Searching films that contain tellurium for a wanted ionisation energy

I want to find which of 10 films that contain tellurium has an ionisation energy of 4.50 eV, within 0.05 eV. I calculate the ionisation energy one candidate at a time with PBE in GPAW 26.7.0. The geometries come from an earlier relaxation with PBEsol.

Below is the band gap of each candidate, taken from earlier calculations.

```
candidate          crystal structure    film  band gap (eV)
InAgTeS(11-20)                   R3m   4.0 Å           2.56
InAuTe2(11-20)                   R3m   6.8 Å           0.32
BeTe(110)                zinc blende  11.9 Å           1.65
SiTe2(110)                     I-42d  11.1 Å           0.97
Hg2TeSe(11-20)                  P3m1  11.2 Å           0.57
In2TeC(11-20)                    R3m   3.9 Å           1.14
Mg2Zn2Te3S(010)                   Cm   4.3 Å           3.00
MgZn2Te3(11-20)                 P3m1   4.4 Å           2.72
Ge2SnTe2Se(11-20)               P3m1   8.4 Å           0.69
HgCdTe2(11-20)                  P3m1   9.2 Å           1.27
```

The choice is guided by earlier results for films that contain tellurium, where a larger band gap has mostly come with a higher ionisation energy.

I start with BeTe(110), which gives 5.22 eV.

Too high, so I move to a smaller band gap and pick InAuTe2(11-20) (0.32 eV). The result is 4.53 eV.

The result is close enough to 4.50 eV, which makes this the crystal I was after.